What strain along [001] under uniaxial stress puts the volume per atom of MoTeSe (Pm) at 23.188 Å³? Within 0.020 Å³ is good enough. We try settings one by one with rev-vdW-DF2 in VASP 6.6.1. Runs are possible at 0, +0.5, +1 and +1.5 %. That's the full list.

Start with 0 %. It comes out at 22.976 Å³. Right now we are too low. Here is the physics: stretching a crystal usually gives it more volume. That points to +1 %. The result is 23.180 Å³. That is close enough to 23.188 Å³. The search is done after two runs.